At what pressure does the minimum direct gap of GaInO3 (R-3) equal 2.19 eV to within 0.03 eV? This is determined by LDA calculations in GPAW. Before the calculations reported here, each structure was relaxed using PBEsol. Only the settings 0, 4, 8 and 16 GPa can be computed.

A first calculation at 0 GPa returns 1.88 eV. An extreme setting was used first and gave a value below the target. The search is thus confined to the settings on the opposite side, of which 8 GPa is taken next. It yields 2.19 eV. The deviation from 2.19 eV is within the tolerance. The search is complete after two runs.